At which pressure does the minimum direct gap of MgZnAl4O8 (F-43m) reach 6.161 eV, within 0.040 eV? Calculations with HSE06@PBE in GPAW answer this. The structures were relaxed beforehand with PBE. The choice is limited to 0, 5, 10 and 20 GPa, since runs are possible only there.

The search starts at 10 GPa, which gives 6.598 eV.

Too high, but a single run gives no direction. A second run at 5 GPa gives 6.380 eV.

A straight line through the last two runs reaches the target at about 0.0 GPa. The nearest available setting, 0 GPa, gives 6.139 eV.

The result is within the tolerance, and no further run is needed.